Here the biaxial strain in the (0001) plane is varied until the in-plane stress of Ga2TeS (P-6m2) lies within 0.100 GPa of 0.735 GPa. Every run uses PBE+D3(BJ) and the program CP2K. It should be borne in mind that the computations are limited to -1.5, -0.75, +0.75 and +1.5 %.

The first run, at -0.75 %, gives -0.846 GPa. Our value is too low at this stage. Since more stretching needs more tensile stress, the next setting to try is +1.5 %, and it gives 1.258 GPa. The straight line through the last pair of points crosses the target at about +0.94 %, so the next run is at +0.75 %, the nearest setting. It yields 0.780 GPa. This lies within the tolerance, so we are finished after three runs.